### Young's modulus as a selection criterion for crystals of space group Amm2 that contain aluminium

The aim is to identify which of 12 crystals of space group Amm2 that contain aluminium has a Young's modulus of 178 GPa within 5 GPa. Candidates are calculated one after another with PET-OMat-S in UPET 0.3.1. The formation energy of each candidate, known from earlier calculations, is listed below.

```
candidate     formation energy (eV/atom)
AlGa2InSb4                        −0.120
Al5CoNi3Ru                        −0.653
Ti3AlCoNiRh2                      −0.623
TiAl4Mo                           −0.299
TiTaAl4                           −0.342
Al4SbAs2P                         −0.388
Hf2MnAl2Mo                        −0.339
Ti2AlCo2Ir                        −0.512
Zr2HfAl3Ni3                       −0.648
Al4AsP3                           −0.587
AlGa7Au4                          −0.266
TiNbAl3NiRu4                      −0.600
```

The choice of candidates is guided by earlier results for crystals of space group Amm2 that contain aluminium, in which a higher formation energy mostly goes with a lower Young's modulus. The calculation of Hf2MnAl2Mo is carried out first and gives 171 GPa. A lower formation energy is sought in the next candidate because the last result lies below the target. This leads to TiTaAl4, with −0.342 eV/atom, which gives 176 GPa. With this result inside the tolerance, the crystal is identified as the one sought, after two runs.